Target: a mean nearest-neighbour distance of 2.553 Å for TiSe2 (CdI2 type), to within 0.002 Å, by varying the pressure. Calculations were done with optB88-vdW in CP2K. Only 0, 1.5, 3 and 6 GPa can be used as settings for the runs.

The first run, at 0 GPa, gives 2.575 Å. The value so far is too high. Since pressure usually brings the atoms closer together, the next run uses 3 GPa, which gives 2.553 Å. That falls within the tolerance, which ends the search after two runs.